### Matching a target density among crystals that contain germanium

Which of 13 crystals that contain germanium has a density of 5.47 g/cm³, within 0.09 g/cm³? The density is calculated with PET-OMAD-S in UPET 0.3.1, one candidate at a time.

The mean atomic mass of each candidate is already known and is listed below.

| candidate | structure | mean atomic mass (u) |
|---|---|---|
| Si3Ge | Pmm2 | 39 |
| Ca3LaGe8 | P-4m2 | 70 |
| Si2GeO6 | C2/c | 25 |
| Ge9Sn | Imm2 | 77 |
| TiGe | zinc blende | 60 |
| Ca2GaGe | Amm2 | 56 |
| SiGe3 | R3m | 61 |
| GeSn5N8 | Pm | 56 |
| CdGeAsP | R3m | 73 |
| GeSnSeS | R3m | 76 |
| TaSi5Ge6 | Pmm2 | 63 |
| Ti2WSi3Ge3 | C2 | 65 |
| SiGe2Sn3 | Imm2 | 88 |

Previous results for crystals that contain germanium point to a simple pattern. Where the mean atomic mass is higher, the density is mostly higher as well, and the search follows that.

The search opens with TaSi5Ge6, and the result is 4.79 g/cm³.

Too low, so the next pick has a higher mean atomic mass. That is CdGeAsP, at 73 u, and it comes out at 4.99 g/cm³.

The result is below the target. Moving to a higher mean atomic mass, we try GeSnSeS (76 u), which gives 5.51 g/cm³.

This is the crystal we were looking for, found after three runs.